Search among crystals that contain beryllium for a target transverse speed of sound

Among 15 crystals that contain beryllium, the one with a transverse speed of sound of 3.90 km/s, within 0.10 km/s, is sought. The transverse speed of sound is calculated with PBEsol in VASP 6.6.1 for one candidate at a time. The candidates are listed below together with their mean atomic mass, which is known beforehand.

| candidate | structure | mean atomic mass (u) |
|---|---|---|
| BeAg2SnSe4 | I-42m | 82.4 |
| Zn3Be3Te2Se3S | P31m | 62.3 |
| BeS | zinc blende | 20.5 |
| BeAuSb | P6_3mc | 109.2 |
| BaBe2P2 | I4/mmm | 43.5 |
| Be4Se3O | P-43m | 36.1 |
| Be2TeSe | I-42d | 56.1 |
| ZnBeGeSnP4 | I-4 | 48.7 |
| Mg3BeSe4 | P-43m | 49.7 |
| BeO | zinc blende | 12.5 |
| HfBeSi | P6_3/mmc | 71.9 |
| Be2AlRh3 | P-3m1 | 59.0 |
| BeTe | wurtzite | 68.3 |
| CrBe2Co | Heusler | 32.2 |
| BeSnP2 | I-42d | 47.4 |

In earlier results for crystals that contain beryllium, the transverse speed of sound is mostly lower when the mean atomic mass is higher. The selection of candidates is based on this.

A first calculation is made for BeTe, yielding 2.81 km/s. A lower mean atomic mass is sought in the next candidate because the last result lies below the target. This leads to ZnBeGeSnP4, with 48.7 u, which gives 3.49 km/s. Drawing a straight line through the last two points, the target should sit near a mean atomic mass of 36.9 u. Be4Se3O is nearest among those left, with 36.1 u, and comes out at 3.91 km/s. With this result inside the tolerance, the crystal is identified as the one sought, after three runs.